Question: at what biaxial strain in the (0001) plane is the volume per atom of SrSb2O6 (P-31m) equal to 14.49 Å³, within 0.03 Å³? Method: PET-OMat-S calculations with UPET 0.3.1. Only the settings -3.6, -2.4, -1.2 and 0 % are available for runs.

We start at −2.4 % and get 14.67 Å³. The value is too high. Since stretching a crystal usually gives it more volume, the next setting to try is −3.6 %, which gives 14.47 Å³.

That is close enough to the target of 14.49 Å³, and we are done after two runs. An interpolation between the runs puts exactly 14.49 Å³ at about −3.48 %.